We look for the share of Cu replaced by Ag that brings the mean nearest-neighbour distance of CuScO2 (R-3m) to 1.971 Å, within 0.009 Å, calculating each setting with PBEsol in Quantum ESPRESSO 7.5. Only the settings 0, 25, 50, 75 and 100 % are available, so the search is limited to these values.

We start at 75 % and get 2.017 Å. Since the value is too high and one run cannot tell the direction, we also run at 25 %. The result is 1.922 Å. Following a straight line through the two latest results, the target should lie near 51 %. The run at 50 %, the nearest setting, gives 1.967 Å. That is within the tolerance, and the search ends after three runs.